Biaxial strain in the (10-10) plane and the mean nearest-neighbour distance of AuPd (R-3m)

For AuPd (R-3m), the aim is a mean nearest-neighbour distance of 2.8014 Å within 0.0020 Å, reached by varying the biaxial strain in the (10-10) plane. The runs use EAM in LAMMPS 22 Jul 2025. Runs can be carried out at -1.5, -1, -0.5 and 0 %, and at no other setting.

A first calculation at -1 % yields 2.7915 Å. Physical reasoning fixes the next step. The present value is too low, and stretching a crystal usually moves its atoms apart, so the search continues with 0 %, giving 2.8131 Å. A straight line through the last two runs reaches the target at about -0.54 %. The nearest available setting is -0.5 %, which gives 2.8020 Å. The result therefore matches the target of 2.8014 Å within the tolerance, and no further runs are needed.

All runs described above appear in the table below, in the order of their execution.

| strain (%) | mean nearest-neighbour distance (Å) |
|---|---|
| -1 | 2.7915 |
| 0 | 2.8131 |
| -0.5 | 2.8020 |